**Selection among crystals that contain bismuth of a crystal with a prescribed longitudinal speed of sound**

Among 8 crystals that contain bismuth, a crystal is sought whose longitudinal speed of sound is 2.54 km/s, to within 0.06 km/s. For this purpose the longitudinal speed of sound is calculated candidate by candidate with PET-MAD-S 1.6 using UPET.

Earlier calculations provide the mean nearest-neighbour distance for every candidate. These values are collected in the following table.

```
candidate,structure,mean nearest-neighbour distance (Å)
HgGeBi2,P3m1,2.79
Sn2Bi2Te5,Cm,3.02
CdSnBiSb,I2_12_12_1,2.85
RbSrBi,Imm2,3.49
CaZn2BiP,Pmmm,2.63
Ag3Bi2AsSe6,P-3m1,2.85
LaBi,rock salt,3.33
Li2NbBiO6,R3,1.96
```

For crystals that contain bismuth, a larger mean nearest-neighbour distance has mostly been found to go with a lower longitudinal speed of sound in earlier results, and the choice of the next candidate is guided accordingly.

1. For the first candidate, CaZn2BiP, the calculation gives 3.95 km/s.
2. Since the value exceeds the target, a candidate with a larger mean nearest-neighbour distance is chosen, namely LaBi (3.33 Å). The calculation yields 3.00 km/s.
3. The value is too high. The next candidate is therefore RbSrBi, whose mean nearest-neighbour distance is larger, at 3.49 Å, and for which 2.52 km/s is obtained.

Since this value lies within the tolerance, the crystal is identified as the one that was sought, three runs having been made in all.